Search for Mn5Si3 (P6_3/mcm): at what biaxial strain in the (0001) plane is the mean nearest-neighbour distance equal to 2.2914 Å, within 0.0010 Å? Each run is a PBEsol calculation in VASP 6.6.1. Runs are available only at -1, -0.5, 0, +0.5 and +1 %.

The search starts at 0 %. The result is 2.2805 Å. The value is too low, and stretching a crystal usually moves its atoms apart. So +1 % comes next. It gives 2.2916 Å. That is close enough to 2.2914 Å. Search done after two runs. An interpolation between the runs puts exactly 2.2914 Å at about +0.982 %.